### Finding the share of P replaced by Sb that gives GaP (zinc blende) a chosen density

This section looks for the share of P replaced by Sb that gives GaP (zinc blende) a density of 4.2 g/cm³, allowing a tolerance of 0.1 g/cm³. The calculations were carried out with PBEsol in VASP. Because the available runs cover just 0, 25, 50, 75 and 100 %, the question can only be answered to the resolution of these settings.

At 50 %, the first calculation gives 5.0 g/cm³.

Since this is too high and a single run gives no direction, a second run followed at 75 %, giving 5.3 g/cm³.

The change was in the wrong direction, so the next setting was 25 %, on the other side. The result is 4.7 g/cm³.

Since the last step did not go far enough, the next run was at 0 %, further on. The result is 4.2 g/cm³.

This lies close enough to the target of 4.2 g/cm³, and the search was therefore stopped after four runs.